This record follows a search for the strain along [11-20] under uniaxial stress that brings the volume per atom of SrCaPt3O8 (R3m) to 13.551 Å³, within 0.004 Å³. All runs used PET-OMAD-S in UPET. Keep in mind that runs exist for -2.4, -1.6, -0.8 and 0 % only.

Starting at 0 %, we obtain 13.577 Å³.

At this point the result is too high. It is known that stretching a crystal usually gives it more volume. The search therefore continues with -0.8 %, and the value becomes 13.550 Å³. That is close enough to the target of 13.551 Å³, and the search ends after two runs.